Identification of a crystal with a prescribed minimum direct gap among crystals of space group R3m

To identify which of 8 crystals of space group R3m reaches a minimum direct gap of 3.1 eV within 0.1 eV, the minimum direct gap is calculated candidate by candidate with PBE as implemented in SIESTA. The geometries used here had been obtained beforehand by relaxation with PBEsol.

Known values of the mean atomic mass for the candidates are collected in the following table.

```
candidate,mean atomic mass (u)
MgGaInO4,38.98
Mg3AlGaO6,24.15
YSc2In2N5,47.85
YSc2Ga2N5,38.83
Al2O3,20.39
YSc2Al2N5,30.28
Zn2Al2CdO6,35.74
GaInN2,53.14
```

Earlier results for crystals of space group R3m show that those with a higher mean atomic mass mostly have a smaller minimum direct gap. This trend was used to guide the choice of candidates.

1. For Al2O3, the first crystal calculated, the minimum direct gap comes out as 4.2 eV.
2. To lower the result, a crystal with a higher mean atomic mass is selected: YSc2Al2N5 (30.28 u). Its calculation yields 1.3 eV.
3. Linear estimation based on the previous two results points to a mean atomic mass of about 24.14 u. Accordingly, Mg3AlGaO6, with 24.15 u, is calculated next, giving 3.1 eV.

The target of 3.1 eV is reached within the tolerance, and the search was completed after three runs with this crystal.